**Finding the biaxial strain in its plane that gives Tl4O3 (single layer) the wanted electron affinity**

At what biaxial strain in its plane does the electron affinity of Tl4O3 (single layer) come to 3.476 eV, within 0.004 eV? This is settled by calculations with SIESTA using vdW-DF-cx. The geometries entering these calculations stem from an earlier relaxation with PBEsol. Because runs can be performed only at -2, -1, 0, +1 and +2 %, the discussion that follows is confined to these settings.

A calculation at 0 % provides the starting value of 3.436 eV. Being too low, the value calls for a second run to find the direction, and at -1 % this yields 3.400 eV.

Linear estimation from the two most recent results places the target near +1.1 %. The closest setting on offer is +1 %, where the result is 3.463 eV. The last step went in the right direction but not far enough, so the next run is made further on, at +2 %, giving 3.474 eV. This lies within the tolerance, and the search ended there.